The net spin moment per atom of Fe3NiN (Pm-3m) should come to 1.434 μB, give or take 0.007 μB. We vary the pressure and compute the net spin moment per atom with PBEsol in SIESTA. We can only run the calculations at 0, 1.5, 3, 4.5 and 6 GPa.

We start at 0 GPa. The result is 1.551 μB. After a first run at the end of the range that came out too high, only one direction is left. 3 GPa gives 1.477 μB. A straight line through the last two points gives about 4.7 GPa. The nearest available setting is 4.5 GPa. It yields 1.438 μB. The result meets the tolerance. We stop here.